### Which of the crystals of space group Pm-3m has the wanted volume per atom

The question was which of these 14 crystals of space group Pm-3m has a volume per atom of 22.1 Å³, give or take 0.8 Å³. I ran the candidates one by one with r2SCAN+D3(BJ) in VASP 6.6.1.

For guidance I used the mean atomic mass, which is known for all of them:

| candidate | mean atomic mass (u) |
|---|---|
| CsK3H4 | 31.8 |
| Al3InN4 | 31.5 |
| As | 74.9 |
| Sr4Se3S | 77.4 |
| Ba3PbO | 127.0 |
| Te | 127.6 |
| Li3AgCl4 | 33.8 |
| LiAg3Cl4 | 59.0 |
| Sr4SeS3 | 65.7 |
| LiAg3Br4 | 81.3 |
| Ba4Te3S | 120.5 |
| AlIn3N4 | 53.4 |
| Sn | 118.7 |
| Na4BrCl3 | 34.8 |

I chose by mean atomic mass. In earlier results for crystals of space group Pm-3m, crystals with a higher mean atomic mass mostly have a larger volume per atom.

Al3InN4 came first, with a result of 9.5 Å³. Too low. Next was LiAg3Br4, with a higher mean atomic mass of 81.3 u. The result was 23.1 Å³. A straight line through the two latest results hits the target at a mean atomic mass of about 77.6 u. The best match left is Sr4Se3S, at 77.4 u, and it gave 29.6 Å³. The rule of thumb failed for Sr4Se3S. Its result moved away from the target, so mean atomic mass doesn't decide everything. The search went on. Since the result is too high, I moved to Na4BrCl3, whose mean atomic mass is lower at 34.8 u. The result is 22.5 Å³. That matches 22.1 Å³ within the tolerance. This is the one. It took four runs.